# Which biaxial strain in the (001) plane gives Al3Ga3In2N8 (Pm) the right minimum direct gap

Here we're looking for the biaxial strain in the (001) plane that gives Al3Ga3In2N8 (Pm) a minimum direct gap of 1.049 eV, within 0.009 eV. The calculations are done with PBEsol+D3(BJ) in SIESTA 5.4.2. The atomic positions and cells were relaxed with r2SCAN first. The runs are limited to -3, -2, -1 and 0 %, with nothing in between.

First try: 0 %, which gives 1.154 eV. Too high on the first try, and that was at the end of the range, so there is nothing further in that direction. We go to -1 %, which comes out at 1.109 eV.

From a straight line through the last two runs, the target should be around -2.3 %. We run at -2 %, the nearest available setting, and get 1.048 eV. At -2 % the result is 1.048 eV, within range of 1.049 eV. We're done after three runs.